**Searching films that contain gallium for a target ionisation energy**

Which of 15 films that contain gallium has an ionisation energy of 6.6 eV, within 0.1 eV? The ionisation energy is calculated for one candidate at a time. The calculations use r2SCAN in VASP 6.6.1.

The table below shows the mean nearest-neighbour distance for each candidate. These values come from earlier calculations.

| candidate | crystal structure | film | mean nearest-neighbour distance (Å) |
|---|---|---|---|
| Ga3InAs2P2(010) | Cm | 4.0 Å | 2.35 |
| AlGa4As4P(100) | Imm2 | 4.0 Å | 2.35 |
| Ga6As5P(010) | Cm | 17.9 Å | 2.41 |
| Al2GaSbAs2(100) | I-4m2 | 6.3 Å | 2.49 |
| GaIn2SbAs2(100) | Imm2 | 6.5 Å | 2.55 |
| LiGaPb2O6(10-10) | P-31m | 9.3 Å | 1.93 |
| Al5GaSb6(010) | Cm | 6.6 Å | 2.67 |
| Al2GaAsP2(11-20) | P3m1 | 7.8 Å | 2.35 |
| AlGa4Sb5(100) | Imm2 | 4.3 Å | 2.61 |
| Al2GaAs3(010) | Imm2 | 12.2 Å | 2.44 |
| Al3GaBiAs3(11-20) | R3m | 4.1 Å | 2.43 |
| Al3Ga2P5(010) | Cm | 7.7 Å | 2.33 |
| GaAlP2(11-20) | P3m1 | 9.6 Å | 2.33 |
| AlGa2P3(100) | C2 | 17.3 Å | 2.35 |
| GaInAsN(11-20) | P3m1 | 7.5 Å | 2.07 |

Earlier results cover films that contain gallium. In them, the ionisation energy is mostly lower where the mean nearest-neighbour distance is larger. This helps decide which candidate to try.

The first candidate is Al3Ga2P5(010). Its ionisation energy comes out at 5.9 eV.

The value falls short. So the search moves to a smaller mean nearest-neighbour distance. Next is GaInAsN(11-20), with 2.07 Å. It yields 5.3 eV.

GaInAsN(11-20) shows the limits of the guide. Its result is further from the target. The mean nearest-neighbour distance does not explain everything. The search goes on. To bring the result up, we choose LiGaPb2O6(10-10), whose mean nearest-neighbour distance is smaller at 1.93 Å. The calculation gives 6.6 eV.

This is the crystal we were looking for.